The search is for a crystal among 11 crystals of space group P-6m2 whose density is 11.968 g/cm³, within 0.300 g/cm³. Candidates are calculated one at a time with PBEsol in VASP. The candidates and their known mean atomic masses are as follows.

```
candidate   mean atomic mass (u)
Mg2MoBrN2                  42.08
Fe4HgPb                   105.19
Pt3Ru5                    136.32
Ag4B3C                     59.49
MnFe7                      55.73
Cr2CN                      32.50
BaSrMn2O6                  43.08
Ni2BiSb                   112.03
BaYSiH                     63.83
Al9Ni                      30.15
Fe4Sb2TeSe                 84.18
```

For crystals of space group P-6m2, previous results indicate that the density is mostly higher where the mean atomic mass is higher. The search uses this to select candidates.

For BaSrMn2O6, the first candidate, the calculated density is 5.546 g/cm³.

The value falls short of the target, so the search moves to a higher mean atomic mass, taking Fe4HgPb (105.19 u). Its result is 11.816 g/cm³.

It is thus the crystal that was looked for.